CdGeP2 (I-42d): choosing the share of P replaced by As to obtain a given lattice parameter a

For CdGeP2 (I-42d), the aim is a lattice parameter a of 5.73 Å, within 0.01 Å, and the quantity to be varied is the share of P replaced by As. The calculations were carried out at the HISS level in the unnamed code. Calculations are, however, available only at 0, 25, 50, 75 and 100 %, so the answer must be drawn from these settings alone.

The calculation at 100 % returns 5.94 Å. At the extreme setting tried first, the value came out too high. This leaves only the settings on one side of it, and of these 75 % is the next to be tried, yielding 5.89 Å. The direction was correct and the distance insufficient. A run at 50 %, further along, gives 5.83 Å. Taking the last two results to lie on a straight line gives an estimate of about 8 %, and the run is made at the nearest available setting, 0 %. It gives 5.73 Å. With the target met to within the tolerance, nothing further is required.